# Matching a set maximum zone-centre phonon frequency without LO shift within a group of crystals that contain indium

Search over 9 crystals that contain indium for a maximum zone-centre phonon frequency without LO shift of 326.3 cm⁻¹ within 20.0 cm⁻¹. Method: PBEsol in VASP, one candidate per run.

The table lists the volume per atom of every candidate, as known from earlier calculations.

| candidate | structure | volume per atom (Å³) |
|---|---|---|
| ScIn3N4 | P3m1 | 15.148 |
| Sr2NbInO6 | Fm-3m | 13.568 |
| Al2Ga2InSb5 | R3m | 30.070 |
| In4SbAs2P | P3m1 | 29.038 |
| Al2In2BiAs3 | Amm2 | 27.544 |
| LiInO2 | P6_3/mmc | 13.499 |
| AlIn5As3N3 | P3m1 | 20.417 |
| YInO3 | R32 | 13.609 |
| Ga2InCu | P4/mmm | 17.421 |

Among crystals that contain indium, a larger volume per atom has mostly gone with a lower maximum zone-centre phonon frequency without LO shift in earlier results, and the choice follows this.

ScIn3N4 comes first and yields 614.6 cm⁻¹. To come down, the search turns to a larger volume per atom: AlIn5As3N3 (volume per atom 20.417 Å³) yields 522.9 cm⁻¹. Too high. Next is Al2In2BiAs3, whose volume per atom is larger (27.544 Å³). Result: 335.8 cm⁻¹. The result meets 326.3 cm⁻¹ within the tolerance, and this crystal is the one looked for.